The goal is to find, among 11 crystals of space group P3m1, a crystal with an elastic constant C13 of 35 GPa. A deviation of 1 GPa is accepted. The elastic constant C13 of each candidate is computed separately with PBE in the unnamed code.

The volume per atom of each candidate is known from earlier calculations. The values are listed below.

```
candidate  volume per atom (Å³)
MgHgTeSe                  31.89
MgZn2O3                   12.28
B2PN                       8.86
MgZn2Te3                  31.12
MgZn2S3                   21.12
AlIn2AsP2                 25.42
Al3As2P                   22.59
SiPbC2                    14.35
Si2Ge2SnC                 20.10
MgZn2Se3                  24.66
AlIn2P3                   24.48
```

Within crystals of space group P3m1, the volumes per atom and elastic constants C13 from earlier results mostly move in opposite directions. A larger volume per atom thus points to a lower elastic constant C13. This guides which candidate is tried next.

The search begins with MgZn2Se3, which gives an elastic constant C13 of 31 GPa. Too low, so we move to a smaller volume per atom. The candidate is Al3As2P, at 22.59 Å³. The calculation yields 36 GPa. This crystal fulfils the target of 35 GPa. The search is complete.